Share of I replaced by Br as a control on the formation energy of BiI (C2/m)

At which share of I replaced by Br would the formation energy of BiI (C2/m) come to -0.614 eV/atom, within 0.005 eV/atom? We answered this with PBE+D3(BJ) runs in the unnamed plane-wave code. Runs were possible only at 0, 25, 50, 75 and 100 %.

We started at 0 %, which gave -0.505 eV/atom. Because the first run, at an extreme setting, already gave a value that was too high, the search could only move in one direction. 25 % came next and gave -0.528 eV/atom. The direction was right but the step too small, so we tried 50 %. This gave -0.557 eV/atom. A straight line through the last two runs reached the target at about 99 %. The nearest available setting was 100 %, which gave -0.615 eV/atom. This was within the tolerance, and the search ended after four runs.